Problem: from 15 crystals that contain indium, find a crystal with a band gap of 1.997 eV (tolerance 0.080 eV). The band gap is computed with PBEsol+D3(BJ) in SIESTA 5.4.2 for one candidate at a time. All calculations used structures previously relaxed with PBE. For all candidates the mean atomic mass is known in advance:

```
candidate          mean atomic mass (u)
AlGaIn2O6 (P-6m2)                 42.23
AlGa2In3Sb6 (Cm)                 103.45
Al2GaInN4 (I-4)                   36.82
In2BSb2As (Pm)                    93.15
Al2GaInN4 (P1)                    36.82
InSb (wurtzite)                  118.29
GaInO3 (C2/m)                     46.51
GaInAsP (Pmn2_1)                  72.61
GaInSbAs (P3m1)                   95.31
AlInHgO4 (R3m)                    58.06
AlIn2Sb2As (Pm)                   95.84
Al2GaInN4 (Ama2)                  36.82
KInSe2 (I-42d)                    77.97
GaIn2SbAs2 (Imm2)                 95.16
GaInAsP (R3m)                     72.61
```

For crystals that contain indium, earlier results suggest that a higher mean atomic mass usually comes with a smaller band gap, so the choice follows that trend.

For KInSe2, chosen first, the result is 1.357 eV. Since the value falls short of the target, we turn to a crystal with a lower mean atomic mass, AlInHgO4 (58.06 u). Its result is 0.164 eV. The result for AlInHgO4 does not follow the rule of thumb, since it is further from the target. The mean atomic mass is only part of the picture, and the search goes on. Since the value falls short of the target, we turn to a crystal with a lower mean atomic mass, Al2GaInN4 (I-4) (36.82 u). Its result is 2.050 eV. Since this value is within the tolerance of the target, the crystal is the one sought, found after three runs.